Here we search for the pressure that gives SiGe2C (R3m) a volume per atom of 14.31 Å³, to within 0.10 Å³. The calculations are done with PBE, using CP2K. Before we look for an answer, keep in mind that calculations can only be run at a fixed set of settings, namely 0, 3, 6, 9 and 12 GPa.

Our first calculation is at 0 GPa, and the result is 16.29 Å³. At this point the result is too high. Here a basic fact helps us: pressure lowers the volume per atom. Following it, we choose 3 GPa for the next run and obtain 15.85 Å³. The last two runs define a straight line, and that line reaches the target near 13.5 GPa. The closest setting on offer is 12 GPa. It gives 14.34 Å³. Because this is within the tolerance, the search is finished after three runs.